Search among crystals that contain tellurium for a target longitudinal speed of sound

It is to be determined which of 16 crystals that contain tellurium reaches a longitudinal speed of sound of 4.431 km/s, with a tolerance of 0.090 km/s. The calculations are run one candidate at a time in the unnamed code, with HSE06.

The table below gives the known mean atomic mass of every candidate.

```
candidate,structure,mean atomic mass (u)
MgTe,rock salt,75.95
MgHgTe2,I-42d,120.02
BeCu3Te4,P-43m,88.76
Mg2Cd3Te5,I-4m2,102.38
ZnTe,R3m,96.49
Mg6Te5Se,C2/m,71.90
TeSeO6,R-3,37.82
ZnAl2Te4,P-42m,89.96
Zn2AlAuTe4,I-42m,108.14
MgCdTe2,P-4m2,97.98
Al3CuP2Te2,P-4m2,57.70
Zn3Be3Te4Se2,P1,74.29
CdTe,R3m,120.00
Zn2AlAgTe4,I-42m,97.00
Zr2TeSe,Amm2,97.25
Zn3Be3TeSe5,Cm,62.14
```

Among crystals that contain tellurium, a higher mean atomic mass has mostly been found together with a lower longitudinal speed of sound in earlier results. The choice of the next candidate was guided by this.

ZnAl2Te4 is calculated first, and its longitudinal speed of sound comes out as 3.694 km/s. The value lies below the target, and a candidate with a lower mean atomic mass is taken: Zn3Be3Te4Se2 (74.29 u), which gives 4.427 km/s. With this, the sought crystal is found, and no further candidates were calculated.